Here the aim was a mean nearest-neighbour distance of 2.870 Å, within 0.030 Å, among 12 crystals of space group R-3m. Each candidate was calculated in turn at the PET-OMAD-S level in UPET.

Already known for all candidates, the mean atomic mass is shown below.

| candidate | mean atomic mass (u) |
|---|---|
| Hg2TeS | 140.2 |
| TaNb2B6 | 48.0 |
| GaB12C2 | 14.9 |
| MgAl7 | 26.6 |
| Ag | 107.9 |
| ZrTiGe2 | 71.1 |
| PdIrO2 | 82.7 |
| Zn4C3 | 42.5 |
| CuBiTe2 | 131.9 |
| Ca2N | 31.4 |
| LiSbTe2 | 96.0 |
| Ta5W2C7 | 96.9 |

In earlier results for crystals of space group R-3m, those with a higher mean atomic mass were mostly found to have a larger mean nearest-neighbour distance, and the candidates were selected accordingly.

Starting with TaNb2B6, we obtain a mean nearest-neighbour distance of 1.997 Å. With the value below the target, we turned to CuBiTe2, whose mean atomic mass is higher at 131.9 u, giving 2.868 Å. With this result within the tolerance, the crystal meets the target of 2.870 Å, and no further candidates were examined.